Searching films that contain iron for a target surface energy

The task is to find, among 10 films that contain iron, one with a surface energy of 0.86 J/m² (within 0.08 J/m²). Candidates are calculated one by one using PBEsol in VASP 6.6.1.

We have the mean nearest-neighbour distance for all candidates from earlier calculations. They are listed here.

| candidate | crystal structure | film | mean nearest-neighbour distance (Å) |
|---|---|---|---|
| NaFe2Sb2(100) | I4/mmm | 3.5 Å | 2.583 |
| Fe3CoNiPt(110) | P4mm | 5.6 Å | 2.426 |
| Fe2RuPb(110) | Heusler | 8.7 Å | 2.504 |
| FeCoB(110) | Fmmm | 3.6 Å | 1.959 |
| RbFe2As2(101) | I4/mmm | 7.2 Å | 2.520 |
| FeCoPt(100) | Imm2 | 3.9 Å | 2.404 |
| FeNi3B2(110) | Fmm2 | 5.4 Å | 2.017 |
| ScTaFeRu(110) | P4mm | 8.7 Å | 2.548 |
| Fe2Ni(110) | I4/mmm | 5.2 Å | 2.424 |
| VFe(110) | CsCl type | 8.0 Å | 2.372 |

We can use a trend seen before in films that contain iron: a larger mean nearest-neighbour distance mostly comes with a lower surface energy. It points to the next candidate.

First up is ScTaFeRu(110), with a surface energy of 2.49 J/m².

That is above the target. A crystal with a larger mean nearest-neighbour distance should help, so NaFe2Sb2(100) (2.583 Å) is next, giving 0.82 J/m².

This is the crystal we were looking for, so the search stops here.